This page tracks a search: what strain along [110] under uniaxial stress brings the volume per atom of Ba2TiSnO6 (P4/mmm) to 13.906 Å³, to within 0.020 Å³? The calculations use LAK in VASP. The workflow accepts only 0, +1.5, +3 and +4.5 % as settings, so the answer has to come from this list.

At 0 %, the first calculation yields 13.797 Å³. With the value too low, we turn to +3 %, because stretching a crystal usually gives it more volume. This run gives 14.030 Å³. From the last two runs, a linear estimate gives about +1.4 %. The nearest setting we can use is +1.5 %, and it gives 13.911 Å³. That is within the tolerance, so no further runs are needed.